At what biaxial strain in the (001) plane does the volume per atom of BaYSe2F (P4/mmm) reach 26.18 Å³, within 0.09 Å³? Calculations with PBEsol in the unnamed code answer this. We may pick from -3, -2, -1 and 0 %. No other setting can be run.

At -3 %, the first run gives 24.99 Å³. Our value is too low. Because stretching a crystal usually gives it more volume, the search moves toward -2 %. That run gives 25.44 Å³. A straight line through the last two runs reaches the target near -0.4 %. The closest available setting is 0 %. It gives 26.36 Å³. Between -2 % and 0 % the target is crossed. So the next run is at -1 %. It gives 25.90 Å³. Between -1 % and 0 % lies the target, 26.18 Å³. These two settings are neighbours. Yet neither result is within the tolerance. The nearer one is 0 %, giving 26.36 Å³. Drawing a straight line between them, the target is reached at about -0.4 %.